Share of P replaced by As needed for a chosen maximum zone-centre vibration frequency in InP (zinc blende)

Question: at which share of P replaced by As does the maximum zone-centre vibration frequency of InP (zinc blende) reach 329.5 cm⁻¹, within 0.3 cm⁻¹? We answer this with GFN1-xTB calculations in tblite. Runs are only possible at 0, 25, 50, 75 and 100 %.

We start at 0 %. The result is 330.4 cm⁻¹. Run one sat at the edge of the available settings. The value it gave was too high. So the search can only move one way from here. Next up is 50 %, which gives 326.4 cm⁻¹. The results at 0 % and 50 % bracket the target. We try 25 %, which lies in between. The result is 329.7 cm⁻¹. This value is close enough to the target of 329.5 cm⁻¹. The search took three runs. For exactly 329.5 cm⁻¹, interpolation gives a setting of about 26.5 %.